For ZnBeTeS (Cm) I look for the biaxial strain in the (001) plane that brings the band gap to 1.48 eV, give or take 0.02 eV, using PBEsol in GPAW. The settings available to me are -1.6, -0.8, 0, +0.8 and +1.6 %, and no others.

The first setting I try is +0.8 %. Result: 1.69 eV.

Too high. With a single run I cannot tell the direction, so I make a second run at 0 %, which gives 1.63 eV.

Drawing a straight line through the last two results, I expect the target near -2.00 %. I run the closest setting, -1.6 %, and get 1.34 eV.

Taking the last two points as a straight line puts the target at roughly -0.83 %, so I go to -0.8 %, the nearest setting. It gives 1.49 eV.

Close enough to 1.48 eV. I stop the search after four runs.